We search for the pressure that brings the density of K2Br3 (R-3c) to 3.829 g/cm³ ± 0.050 g/cm³. All runs use r2SCAN in the unnamed plane-wave code. The available settings are 0, 2, 4, 6 and 8 GPa. No other settings can be run.

First run: 0 GPa, giving 2.952 g/cm³. The last result is too low, and pressure raises the density. The next setting is 4 GPa. It yields 3.629 g/cm³. From a straight line through the last two points, the target lies at about 5.2 GPa. The run at 6 GPa gives 3.843 g/cm³. This lies within the tolerance. The search stops here, after three runs.